## Finding the biaxial strain in the (001) plane that gives ZrTiZn2O6 (C2/m) a chosen volume per atom

At what biaxial strain in the (001) plane does the volume per atom of ZrTiZn2O6 (C2/m) come to 12.69 Å³, within 0.03 Å³? Calculations with PET-OMat-S in UPET 0.3.1 answer this. The available settings are limited to -2, -1, 0, +1 and +2 %.

Our first try is at 0 %, which gives 12.84 Å³.

Our current value is too high, and stretching a crystal usually gives it more volume. The search therefore moves to -1 %, which gives 12.69 Å³. This lies within the tolerance around the target of 12.69 Å³, and the search stops after two runs.